Searching crystals of space group Pmn2_1 for a target minimum direct gap

Among 10 crystals of space group Pmn2_1, we look for a minimum direct gap of 0.51 eV, with a tolerance of 0.06 eV. The minimum direct gap is calculated with LDA in GPAW, one crystal after another. Before these calculations, all structures had been relaxed with rev-vdW-DF2.

The mean atomic mass is already known for every candidate and is listed below.

| candidate | mean atomic mass (u) |
|---|---|
| SiPbS2F2 | 56.23 |
| SnPbSe2 | 120.96 |
| PbO | 111.60 |
| SnPbTeSe | 133.12 |
| MgPbF4 | 51.25 |
| GeSnSe2 | 87.32 |
| CdSnTeSe | 109.42 |
| WMoO6 | 46.97 |
| GeSnPI | 87.30 |
| PbSnS2 | 97.51 |

The choice is guided by a trend seen in earlier results for crystals of space group Pmn2_1: a higher mean atomic mass mostly means a smaller minimum direct gap.

The search begins with PbSnS2. Its calculated minimum direct gap is 0.96 eV. We need a lower value, so we choose PbO with its higher mean atomic mass of 111.60 u. It gives 1.72 eV. With PbO, we moved away from the target, which the rule of thumb did not predict. The mean atomic mass alone does not decide the outcome. The search continues. Since the value is too high, we move to SnPbTeSe, which has a higher mean atomic mass (133.12 u). The result is 0.53 eV. This crystal is the one we were looking for.